**Control of the strain normal to the plane of Mg2ScTa (Pmm2) by the biaxial strain in the (001) plane**

The strain normal to the plane of Mg2ScTa (Pmm2) should reach 1.419 %, within 0.200 %. The biaxial strain in the (001) plane needed for this is found from PBEsol calculations in VASP 6.6.1. Calculations are available only at the following settings: -2, -1, +1 and +2 %.

The search begins at +1 %, with a result of -1.021 %. It is known that a crystal that is stretched in a plane usually gets thinner across it. As the value is too low, the search moves to -2 % and obtains 2.475 %. A straight line through the two latest runs gives about -1.1 %. Rounded to the nearest setting, -1 %, the run yields 1.326 %. With this value inside the tolerance, the search is complete after three runs.

The runs described above are listed below in the order in which they were made.

```
strain (%),normal strain (%)
1,-1.021
-2,2.475
-1,1.326
```